Target: a lattice parameter c of 8.963 Å for TaSbO5 (I4mm), within 0.070 Å. Setting varied: pressure. Method: PBEsol in GPAW. Values are available at 0, 5, 10 and 20 GPa. Other settings have no entries.

First run: at 20 GPa, 7.881 Å.

The value so far is too low. Since pressure usually shortens the lattice parameters, the next run uses 5 GPa. It gives 8.954 Å.

That is within the tolerance. In total the search took two runs.